At which biaxial strain in the (001) plane does the density of KCl (rock salt) come to 2.05 g/cm³, within 0.01 g/cm³? We answered this with PBE calculations in GPAW. Only -3.6, -2.4, -1.2 and 0 % are available as settings for the runs.

The first run, at 0 %, gives 1.93 g/cm³.

It is known that stretching a crystal usually lowers its density. The result so far was too low, so the next setting was -1.2 %. This gave 1.97 g/cm³.

The linear estimate is -3.6 %. The nearest setting we can use is -3.6 %. It gives 2.05 g/cm³.

The target was 2.05 g/cm³, and this result is within the tolerance. The search ended after three runs.